# A target electron affinity among films that contain magnesium

Among 12 films that contain magnesium, we look for one with an electron affinity of 2.5 eV, to within 0.1 eV. Each candidate is calculated in turn, with LDA in SIESTA. The crystal structures had been relaxed beforehand, using PBE. Here is the band gap for each candidate, taken from earlier calculations.

```
candidate        crystal structure    film  band gap (eV)
SrMgF4(010)                 Cmc2_1   7.4 Å           6.25
MgCd3HgTe5(100)               Imm2   9.4 Å           1.30
MgCdTe2(11-20)                P3m1   7.0 Å           2.17
Mg3ZnO4(100)                I4/mmm  10.7 Å           2.46
MgGaInO4(11-20)                R3m   6.8 Å           1.58
MgO(11-20)                P6_3/mmc   7.0 Å           3.10
Mg4Te3Se(010)                   Cm   6.8 Å           2.56
MgGeN2(100)                 Pna2_1   5.6 Å           1.44
MgSiN2(110)                  I-42d   9.8 Å           2.62
MgZnO2(11-20)                 P3m1   8.2 Å           2.13
BaMg2Sb2(10-11)              P-3m1  11.2 Å           0.84
MgAl2N2(11-20)                R-3m   4.5 Å           0.25
```

We can use a trend from earlier results. For films that contain magnesium, the electron affinity is mostly smaller where the band gap is larger.

First up is MgCd3HgTe5(100), with an electron affinity of 4.1 eV.

Since the result is above the target, we pick MgO(11-20), with a larger band gap of 3.10 eV. Result: 2.4 eV.

So this is the crystal we wanted, and the search ends here.